**Finding the biaxial strain in the (110) plane at which HfC (rock salt) has the density we want**

Which biaxial strain in the (110) plane brings the density of HfC (rock salt) to 12.920 g/cm³? We accept anything within 0.020 g/cm³. To find out, we run PBEsol in VASP 6.6.1. Nothing between the listed points is computed. The available settings are -1, -0.5, 0, +0.5 and +1 %.

Start with 0 %. The value comes out at 12.958 g/cm³. The value came out too high. What we know is that stretching a crystal usually lowers its density. So +1 % is the sensible next step. It gives 12.769 g/cm³. We have bracketed it. The target falls between 0 % and +1 %. The next run is at +0.5 %, giving 12.863 g/cm³. So no available setting meets the target of 12.920 g/cm³. The neighbours 0 % and +0.5 % bracket it. Both results miss the tolerance. The nearer one is 0 %, giving 12.958 g/cm³. A linear estimate puts the target at about +0.20 %.